The aim is a band gap of 1.16 eV (tolerance 0.01 eV) for PtS (P4_2/mmc), to be reached by adjusting the biaxial strain in the (001) plane. All runs are carried out with VASP at the G0W0@PBE level. The crystal structures were relaxed beforehand with PBEsol. No settings other than -3, -2, -1 and 0 % are available for runs.

A first calculation is made at -2 %, with the result 1.08 eV.

The value is below the target, and the direction of change is not yet known, so 0 % is tried next. It gives 1.24 eV.

A straight line through the last two runs reaches the target at about -1.0 %. The nearest available setting, -1 %, gives 1.17 eV.

Agreement with the target within the tolerance is reached, and the search is closed, three runs having been made.